We sought which of 13 crystals of space group Cm that contain antimony has an estimated Vickers hardness of 5.02 GPa, within 0.08 GPa, calculating the estimated Vickers hardness one candidate at a time with PET-MAD-S 1.6 in UPET 0.3.1. From earlier calculations, the volume per atom is available for all candidates. These values are listed below.

| candidate | volume per atom (Å³) |
|---|---|
| Al5In2Sb4AsP2 | 27.015 |
| Al4Ga2Sb5As | 28.209 |
| Ga7Sb3P4 | 23.586 |
| Al5In2SbAsP5 | 23.375 |
| Ga2In4Sb3As3 | 29.584 |
| Ga6Sb5As | 27.840 |
| In6SbAs3P2 | 28.463 |
| Al2GaSb2P | 25.966 |
| AlInBSb3 | 26.662 |
| Ga5SbAs4 | 23.946 |
| Al6Sb5As | 28.363 |
| In6Sb5As | 33.781 |
| Al2GaBSb4 | 26.158 |

Among crystals of space group Cm that contain antimony, a larger volume per atom has mostly gone with a lower estimated Vickers hardness in earlier results, and the choice of candidates is guided by this. Calculated first, Al5In2SbAsP5 has an estimated Vickers hardness of 5.64 GPa. With the result above the target, we turned to Al2GaSb2P, whose volume per atom of 25.966 Å³ is larger, and found 5.18 GPa. On a linear estimate, the target should be met at a volume per atom near 26.867 Å³. Al5In2Sb4AsP2, with a volume per atom of 27.015 Å³, is the nearest of the remaining crystals and gives 4.61 GPa. A linear estimate from the last two results places the target near a volume per atom of 26.260 Å³. The closest remaining candidate is Al2GaBSb4, with 26.158 Å³. It gives 5.54 GPa. On a linear estimate from the two most recent results, the target corresponds to a volume per atom near 26.637 Å³. The closest remaining candidate is AlInBSb3, at 26.662 Å³. Its result is 5.06 GPa. This crystal is therefore the one that was looked for, and the search ends after five runs.